For VO2 (Pnma), we searched for the biaxial strain in the (001) plane at which the density equals 4.14 g/cm³ to within 0.01 g/cm³, using PBE as implemented in Quantum ESPRESSO. Runs could be performed only at 0, +1.5, +3 and +4.5 %.

At 0 %, the first calculation yields 4.18 g/cm³. At this point the value is too high. It is known that stretching a crystal usually lowers its density. Following this, we chose +3 %, which gives 4.10 g/cm³.

Fitting a straight line to the last two points gives an estimate of about +1.5 %. The next run is at the nearest available setting, +1.5 %, and gives 4.14 g/cm³. The result falls within the tolerance, which completes the search after three runs.

The table below lists all runs described above, in the order in which they were carried out.

```
strain (%)  density (g/cm³)
0                      4.18
3                      4.10
1.5                    4.14
```